Here is the question. At which share of S replaced by Se does the lattice parameter a of LuS (rock salt) reach 5.4015 Å, within 0.0100 Å? We answer it with PET-OMAD-S calculations in UPET 0.3.1. There are runs at 0, 25, 50, 75 and 100 %. Those are the only settings we can use.

Start with 75 %. The value comes out at 5.5175 Å. That is too high. One run does not tell us which way to go, so we try 50 %. It gives 5.4714 Å. That step went the right way, but not far enough. So we go further, to 25 %. It gives 5.4031 Å. That is close enough to the target. The search took three runs.